**Screening crystals that contain gallium by formation energy**

Target: a formation energy of −0.182 eV/atom, tolerance 0.040 eV/atom, among 13 crystals that contain gallium. The calculations use PBEsol in Quantum ESPRESSO 7.5 and treat one candidate at a time. For every candidate, the mean atomic mass is known in advance:

<table>
<tr><th>candidate</th><th>structure</th><th>mean atomic mass (u)</th></tr>
<tr><td>BaGaCuH6</td><td>F-43m</td><td>30.7</td></tr>
<tr><td>ScGa2InB4N8</td><td>C2</td><td>28.4</td></tr>
<tr><td>GaIn6Sb7</td><td>R3m</td><td>115.1</td></tr>
<tr><td>AlGa2In2As5</td><td>Imm2</td><td>77.1</td></tr>
<tr><td>Ga2AsP</td><td>R-3m</td><td>61.3</td></tr>
<tr><td>GaTlSb2</td><td>P4/mmm</td><td>129.4</td></tr>
<tr><td>ScAlGaInS6</td><td>R3</td><td>44.9</td></tr>
<tr><td>Al2Ga5InP8</td><td>I-4</td><td>47.8</td></tr>
<tr><td>Y2AlGaO6</td><td>Cm</td><td>37.1</td></tr>
<tr><td>Ga3In3Sb2As4</td><td>Cm</td><td>91.4</td></tr>
<tr><td>LiGaS2</td><td>P3m1</td><td>35.2</td></tr>
<tr><td>Ga5In2Sb5P2</td><td>Cm</td><td>89.2</td></tr>
<tr><td>Al2GaP2N</td><td>I-4m2</td><td>33.3</td></tr>
</table>

Earlier results on crystals that contain gallium guide the selection. Where the mean atomic mass is higher, the formation energy is mostly higher as well.

The first calculation treats GaIn6Sb7 and yields −0.075 eV/atom.

The value is too high. Next comes Ga3In3Sb2As4, with a lower mean atomic mass of 91.4 u, and it gives −0.170 eV/atom.

That is within the tolerance, so this crystal is the one sought. The search stops here.